**A search among crystals of four elements for a given effective electron mass**

This search covers 11 crystals of four elements. We seek an effective electron mass of 0.47 mₑ within 0.05 mₑ. Each candidate is calculated in turn with PBEsol in GPAW. For each candidate, the band gap is known from earlier calculations. The values are as follows.

```
candidate   structure  band gap (eV)
AlGaTeS2         P4_3          2.199
MgPb2Se2S        Immm          0.526
LiAl2AgTe4        I-4          1.778
MgCd2HgSe4      I-42m          0.632
HfTiGe2O8        C2/m          1.415
ZrSi2GeO8          P1          4.543
Al4Cu4Se7S       Imm2          0.713
LuY2ScO6        P-6m2          3.030
AlBPN          Pmc2_1          0.613
Li3NbTe3S         R3m          1.436
Zr2HfSiO8       I-42m          4.091
```

In earlier results for crystals of four elements, a larger effective electron mass mostly comes with a larger band gap. Candidates are chosen with this in mind. The search begins with ZrSi2GeO8, which gives 0.75 mₑ. Too high, so a crystal with a smaller band gap is tried: Zr2HfSiO8, at 4.091 eV, which gives 1.41 mₑ. The result for Zr2HfSiO8 moved away from the target, against the rule of thumb. So band gap is not all that counts. The search goes on. Since the value is too high, we try HfTiGe2O8. Its band gap of 1.415 eV is smaller. The result is 0.47 mₑ. This crystal matches the target of 0.47 mₑ. No further candidates are needed.